Calculations with r2SCAN, run in VASP 6.6.1, were used to find the pressure that brings the change in volume per atom of Li3P (P6_3/mmc) to −17.488 %, allowing a deviation of 0.600 %. Calculations for this entry are available only at 3, 6, 9 and 12 GPa.

The first run, at 9 GPa, gives −14.614 %. Since the result is too high and one run cannot indicate the direction, 12 GPa is tried next, with the result −17.734 %. This result lies within the tolerance, and the search ends.